Target mean nearest-neighbour distance of HfTaSe4 (P2/m): search over the biaxial strain in the (100) plane

The biaxial strain in the (100) plane is varied until the mean nearest-neighbour distance of HfTaSe4 (P2/m) lies within 0.001 Å of 2.600 Å. The mean nearest-neighbour distance is obtained with PBE+D3(BJ) in the unnamed plane-wave code. Only the settings -2.4, -1.2, 0, +1.2 and +2.4 % are available for calculation.

The first run, at 0 %, gives 2.613 Å. The last result was too high. The relevant physical fact is that stretching a crystal usually moves its atoms apart. Accordingly, -1.2 % was chosen next. This run gave 2.606 Å. Drawing a straight line through the last two runs gives about -2.2 %. At -2.4 %, the nearest available setting, the result is 2.600 Å. This is within the tolerance. The search is complete.